### A search over the biaxial strain in the (100) plane for a target density of TiPdSi2 (P2_1/m)

The target is a density of 5.734 g/cm³ for TiPdSi2 (P2_1/m), with a tolerance of 0.009 g/cm³. The setting to be varied is the biaxial strain in the (100) plane. All runs use PBE in VASP. The choice of setting is limited. A run can be made at -1.6, -0.8, 0, +0.8 and +1.6 % only.

A first calculation at 0 % yields 5.761 g/cm³. So far the result is too high. It is known that stretching a crystal usually lowers its density. The search therefore moves to +1.6 %. The value there is 5.675 g/cm³. A linear estimate from the last two results points to about +0.50 %. We take the closest setting, +0.8 %, and obtain 5.718 g/cm³. No available setting meets the target. The results for 0 % and +0.8 % enclose 5.734 g/cm³, yet both fall outside the tolerance. Of these, +0.8 % comes nearest, with 5.718 g/cm³. Linear interpolation places the target at about +0.50 %.

For reference, the runs are listed below in the order in which they were made.

| strain (%) | density (g/cm³) |
|---|---|
| 0 | 5.761 |
| 1.6 | 5.675 |
| 0.8 | 5.718 |